## Searching among crystals of space group Pm for a given mean nearest-neighbour distance

Candidates from a set of 14 crystals of space group Pm are calculated in turn, with PET-MAD-S 1.6 in UPET 0.3.1, until one has a mean nearest-neighbour distance within 0.04 Å of 1.95 Å. Known values of mean atomic mass for the candidates are listed below.

```
candidate,mean atomic mass (u)
AlB3N4,14.4
Ga2In3SbAsP3,77.4
ScAl2InN4,33.7
Sc4AlGaIn4N10,43.8
ZrSi4GeN8,27.7
TiPt3Si4,93.2
HfNb3Si2Ge2,82.3
MgHg3SeS3,100.2
MgZn3SeS3,49.4
Cd3Sn2PbS6,81.2
MgCd3SeS3,67.1
Ge4Te3Se,94.0
Zr3NbSi2Ge2,71.0
Ca12As3PN4,39.6
```

Earlier results for crystals of space group Pm show that those with a higher mean atomic mass mostly have a larger mean nearest-neighbour distance. This guides the choice.

The search starts with Ga2In3SbAsP3, which gives 2.51 Å.

This is too high, so a crystal with a lower mean atomic mass is next: ScAl2InN4, with 33.7 u. It gives 1.94 Å.

The target was 1.95 Å. This crystal meets it within the tolerance, so the search stops here.